The aim here is to find the pressure at which Ta2NbCo9 (P4/mmm) has a mean nearest-neighbour distance of 2.55 Å, to within 0.01 Å, using PBE in VASP. The calculations are limited to a fixed set of settings, namely 0, 5, 10 and 15 GPa.

We start at 0 GPa, which gives 2.57 Å. So far the value is too high. Since pressure usually brings the atoms closer together, the next run moves to the side that this points to, with 5 GPa, and gives 2.55 Å. With the result inside the tolerance around the target of 2.55 Å, the search is complete.